### Finding a given maximum zone-centre phonon frequency without LO shift among crystals of space group P4mm

Which of 11 crystals of space group P4mm comes to a maximum zone-centre phonon frequency without LO shift of 432.68 cm⁻¹, give or take 20.00 cm⁻¹? To find out, PBEsol calculations in VASP are run for one candidate at a time.

Values of the mean nearest-neighbour distance from earlier calculations are available for all candidates and are shown below.

| candidate | mean nearest-neighbour distance (Å) |
|---|---|
| CoNiCu2 | 2.44 |
| GaInSbAs | 2.66 |
| CaHfPb2O6 | 2.14 |
| TiGeO3 | 1.91 |
| Rb2Ca2SbAs | 3.20 |
| WSO6 | 1.61 |
| TiAlCu2 | 2.53 |
| TaAlCoPt | 2.53 |
| CsLu2AsC | 2.65 |
| TiPbSeO2 | 2.16 |
| Al3PtRhRu | 2.56 |

Earlier results for crystals of space group P4mm show that those with a larger mean nearest-neighbour distance mostly have a lower maximum zone-centre phonon frequency without LO shift, and this guides the choice of candidates. The calculation for CsLu2AsC, the first candidate, yields a maximum zone-centre phonon frequency without LO shift of 369.95 cm⁻¹. As the result is too low, the search moves to a smaller mean nearest-neighbour distance and takes Al3PtRhRu (2.56 Å), which comes out at 402.78 cm⁻¹. The value is too low, which points to a smaller mean nearest-neighbour distance. The next choice, TaAlCoPt at 2.53 Å, yields 354.58 cm⁻¹. For TaAlCoPt the result departed from the target against expectation, showing that the mean nearest-neighbour distance is only part of the picture. The search carries on from here. Since the result lies below the target, the next candidate should have a smaller mean nearest-neighbour distance. The crystal CoNiCu2, with 2.44 Å, gives 290.96 cm⁻¹. Contrary to the rule of thumb, CoNiCu2 took the result further from the target, which shows that the mean nearest-neighbour distance does not decide the matter alone. The search goes on. To bring the result up, a crystal with a smaller mean nearest-neighbour distance is needed, and TiPbSeO2, with a mean nearest-neighbour distance of 2.16 Å, gives 445.87 cm⁻¹. This result lies within the tolerance, and the crystal is the one sought.